Determination of the biaxial strain in the (110) plane that yields a target in-plane stress in GaAs (zinc blende)

This study seeks the biaxial strain in the (110) plane that brings the in-plane stress of GaAs (zinc blende) to -2.6 GPa, within 0.3 GPa, by means of PBEsol calculations with VASP 6.6.1. Runs could be performed exclusively at -2, -1, +1 and +2 %, and no intermediate settings were considered.

At +2 %, the first result is 2.9 GPa. The current value is too high. As more stretching needs more tensile stress, the appropriate next setting is -1 %, for which the calculation returned -1.6 GPa. A straight line through the last two runs reaches the target at approximately -1.7 %. The nearest available setting, -2 %, gives -3.2 GPa. The target of -2.6 GPa lies between the results for -2 % and -1 %, which are neighbouring settings, but neither result falls within the tolerance. The closer of the two is -2 %, at -3.2 GPa. Linear interpolation between them reaches the target at approximately -1.6 %.